The task is to pick, from 15 crystals that contain germanium, one with a mean nearest-neighbour distance of 1.9377 Å, allowing 0.0300 Å either way. The mean nearest-neighbour distance of each candidate is calculated with optB88-vdW in SIESTA, one at a time. For each candidate we already know the mean atomic mass, as the following table shows.

```
candidate,mean atomic mass (u)
ZrPt2GeN4 (Cm),76.3
Ni3IrSi3Ge (Pm),65.6
BePt2Ge (Heusler),118.0
Ti3Co3SiGe2 (P-6),54.9
PdGe (Pnma),89.5
Sc2Ge2Se5 (P-3m1),70.0
GeBi2Te4 (R-3m),143.0
HfGeN2 (P4/mmm),69.8
ZrHfSiGe (P2_1/m),92.6
ZrGeCl6 (P-31m),47.1
Mg4SiGe2SnN8 (P1),31.3
Ni2SiGe (Pmn2_1),54.5
Hf2SiGeO8 (I-4m2),48.8
GePbP2 (I-42d),85.4
MgHgGeSe4 (I-4),87.6
```

Earlier results for crystals that contain germanium show that those with a higher mean atomic mass mostly have a larger mean nearest-neighbour distance. We used this to guide our choice of candidates.

We begin the search with MgHgGeSe4 and obtain a mean nearest-neighbour distance of 2.5160 Å. Since we are above the target, we look for a lower mean atomic mass. For Mg4SiGe2SnN8 it is 31.3 u, and the result is 1.9194 Å. With this result the crystal meets the requirement, and the search stops.